## Finding the thickness of a film with (001) faces that gives GdP (rock salt) the wanted mean nearest-neighbour distance

At what thickness of a film with (001) faces does the mean nearest-neighbour distance of GdP (rock salt) come to 2.7989 Å, within 0.0005 Å? This is settled by calculations with VASP using PBEsol. Calculations are available only at 8.5, 11.3, 14.1 and 17 Å, so the answer has to be drawn from these settings.

At 17 Å, the initial calculation yields 2.8022 Å.

A value that is too high at the very end of the range leaves only the settings on one side to be tried, and the search accordingly moved to 14.1 Å, where the result was 2.7988 Å.

This lies within the tolerance, and the search ended there.